# Search for a target ionisation energy among films that contain sulfur

Which of 13 films that contain sulfur has an ionisation energy of 7.5 eV, within 0.1 eV? The ionisation energy is calculated with HSE03 in VASP 6.6.1, one candidate at a time. Before these calculations, all structures had been relaxed with PBEsol. Below is the band gap of each candidate, taken from earlier calculations.

```json
[
  {"candidate": "SnS(010)", "crystal structure": "Pnma", "film": "8.0 Å", "band gap (eV)": 1.487},
  {"candidate": "Na2SO4(010)", "crystal structure": "Fddd", "film": "4.9 Å", "band gap (eV)": 5.833},
  {"candidate": "In2CS(11-20)", "crystal structure": "P3m1", "film": "7.6 Å", "band gap (eV)": 0.996},
  {"candidate": "Bi2SO2(100)", "crystal structure": "I4/mmm", "film": "7.6 Å", "band gap (eV)": 2.263},
  {"candidate": "TiSnS4(110)", "crystal structure": "Imma", "film": "10.0 Å", "band gap (eV)": 1.488},
  {"candidate": "Pb4SeS3(11-20)", "crystal structure": "R-3m", "film": "4.2 Å", "band gap (eV)": 2.146},
  {"candidate": "ThS2(001)", "crystal structure": "Pnma", "film": "8.6 Å", "band gap (eV)": 3.670},
  {"candidate": "Pb2TeS(110)", "crystal structure": "P4/mmm", "film": "6.3 Å", "band gap (eV)": 1.154},
  {"candidate": "Sn2SeS(110)", "crystal structure": "–", "film": "8 Å, S at the surface", "band gap (eV)": 1.006},
  {"candidate": "CaS(001)", "crystal structure": "rock salt", "film": "8.5 Å", "band gap (eV)": 3.333},
  {"candidate": "LiAlS2(11-20)", "crystal structure": "P3m1", "film": "9.4 Å", "band gap (eV)": 3.069},
  {"candidate": "Zn5TeSe2S2(100)", "crystal structure": "Imm2", "film": "4.0 Å", "band gap (eV)": 2.606},
  {"candidate": "TiS2(110)", "crystal structure": "I-42d", "film": "5.7 Å", "band gap (eV)": 1.648}
]
```

Among films that contain sulfur, a larger band gap has mostly gone with a higher ionisation energy in earlier results. The search uses this to pick the next candidate.

The search starts with SnS(010), which gives 5.4 eV. With the value too low, the next candidate is ThS2(001), with a larger band gap (3.670 eV). It yields 7.2 eV. Too low, so the search moves to a larger band gap. Na2SO4(010), with 5.833 eV, gives 7.5 eV. This crystal satisfies the target, and no further candidates are needed.